To find the biaxial strain in the (100) plane at which TaNbV2O8 (C2/m) attains a mean nearest-neighbour distance of 1.966 Å, within 0.002 Å, we performed a series of LDA calculations with VASP. Since runs are possible only at -3, -1.5, 0, +1.5 and +3 %, the answer is restricted to these values.

At 0 %, the initial run gives 1.955 Å.
It is known that stretching a crystal usually moves its atoms apart. As the current result was too low, this pointed to +3 % as the next setting, and the run there gave 1.975 Å.
A straight line through the last two results reaches the target at about +1.6 %. The nearest available setting is +1.5 %, which gives 1.965 Å.
The result is thus within the tolerance, and the search concluded after three runs in total.